Problem: find the biaxial strain in the (010) plane for which the volume per atom of NbSb2 (C2/m) is 22.6 Å³, within 0.1 Å³. Method: calculations with PBEsol, carried out in VASP. The available settings are -1.6, -0.8, 0, +0.8 and +1.6 %, and no other values can be run.

The first run, at 0 %, gives 22.2 Å³. The value so far is too low. Since stretching a crystal usually gives it more volume, the next setting to try is +0.8 %, which gives 22.4 Å³. A linear estimate based on the last two runs gives about +1.60 %. Running at the nearest setting, +1.6 %, yields 22.6 Å³. The search is therefore complete after three runs, with the result within the tolerance.